We want a minimum direct gap of 1.816 eV for CaZn2CdO4 (Amm2), within 0.020 eV. The setting to change is the biaxial strain in the (010) plane. All runs are G0W0@PBE calculations in VASP. Before these calculations, all structures had been relaxed with PBEsol. The choice is limited to -1.5, 0, +1.5 and +3 %. A run at a setting in between is not possible.

We start at 0 %. The result is 1.770 eV. This lies below the target. A second run at +1.5 % shows the direction. It gives 1.648 eV.

This moved away from the target. The next run is at −1.5 %, on the other side. The result is 1.812 eV. This is close enough to 1.816 eV. The search ends after three runs.